The aim here is to find the strain along [001] under uniaxial stress at which the maximum zone-centre phonon frequency without LO shift of WO3 (ReO3 type) comes to 727.8 cm⁻¹, within 10.0 cm⁻¹. Each step is a SevenNet-l3i5 calculation run in SevenNet. Calculations are available only at -4.5, -3, -1.5 and 0 %, so the answer has to be one of these settings.

We begin at -1.5 % and obtain 656.7 cm⁻¹. Too low so far. Since one run alone does not show which way to go, a second one follows at 0 %, yielding 587.3 cm⁻¹. A straight line through the last two runs reaches the target at about -3.0 %. The nearest available setting is -3 %, which gives 734.5 cm⁻¹. Since this is within the tolerance of the target value, the search is complete after three runs.